The aim is to find, among 10 crystals of space group Cm, one with a Young's modulus of 231 GPa within 5 GPa. Candidates are calculated one at a time with PET-OMAD-S in UPET. The mean nearest-neighbour distance of every candidate is known from previous calculations and is tabulated as follows.

| candidate | mean nearest-neighbour distance (Å) |
|---|---|
| InB5Sb5As | 2.2518 |
| AlGa2In2P5 | 2.3918 |
| AlGaIn2As3P | 2.4536 |
| NaLiSi2Ge2N6 | 1.8210 |
| InB5As3N3 | 1.6705 |
| Al3Ga3As2N4 | 2.0153 |
| Si4Ge2C | 2.1250 |
| ZnBe2Cd4HgSe8 | 2.4085 |
| AlGaSbP | 2.4325 |
| Si3Ge5Sn2 | 2.4474 |

Within crystals of space group Cm, earlier data show that crystals with a larger mean nearest-neighbour distance mostly have a lower Young's modulus. This is used to direct the search.

The search begins with Al3Ga3As2N4. Its Young's modulus is calculated as 195 GPa. The result falls short of the target, so the search turns to a smaller mean nearest-neighbour distance. With NaLiSi2Ge2N6, whose mean nearest-neighbour distance is 1.8210 Å, the value is 229 GPa. The crystal therefore meets the requirement, and the search stops after two runs.